### Screening of crystals of space group P4_2/mnm for a specified formation energy

Which of the 10 crystals of space group P4_2/mnm has a formation energy of -2.629 eV/atom, within 0.100 eV/atom? To answer this, candidates were calculated one after another with r2SCAN in the unnamed plane-wave code.

Values of mean nearest-neighbour distance for each candidate, taken from earlier calculations, are listed below.

```
candidate  mean nearest-neighbour distance (Å)
NiF2                                    1.9912
AlSb                                    2.6607
AlP                                     2.3550
VO2                                     1.9098
TiO2                                    1.9479
V2Al                                    2.4674
Ti2Sn3O10                               1.9864
Al2MoO6                                 1.8876
ZrO2                                    2.1049
HfO2                                    2.0874
```

Earlier data for crystals of space group P4_2/mnm suggest that the mean nearest-neighbour distance and the formation energy vary together: where the mean nearest-neighbour distance is larger, the formation energy is mostly higher as well. The choice of candidates followed this pattern. The first candidate, V2Al, gave a formation energy of -0.224 eV/atom. The result lies above the target. The next candidate, NiF2, has a smaller mean nearest-neighbour distance (1.9912 Å) and gave -2.256 eV/atom. Joining the last two results by a straight line gives a mean nearest-neighbour distance of approximately 1.9038 Å for the target. The candidate nearest to this, VO2 (1.9098 Å), returned -2.625 eV/atom. This crystal thus satisfies the target of -2.629 eV/atom and concludes the search.